The runs below seek the biaxial strain in the (11-20) plane at which Cu (hcp) has a strain normal to the plane of 3.1 %, within 0.3 %. All of them were carried out with WC in GPAW. The settings available for runs are -2.4, -1.2, +1.2 and +2.4 %, and each run uses exactly one of them.

The first run, at +2.4 %, gives -2.2 %. The value so far was too low, and since a crystal that is stretched in a plane usually gets thinner across it, the search moved to -1.2 %, which gave 1.3 %. From a straight line through the previous two points, the target should lie at about -3.1 %. The run at -2.4 %, the closest setting available, returns 2.9 %. This is within the tolerance of the target, so the search ended here after three runs.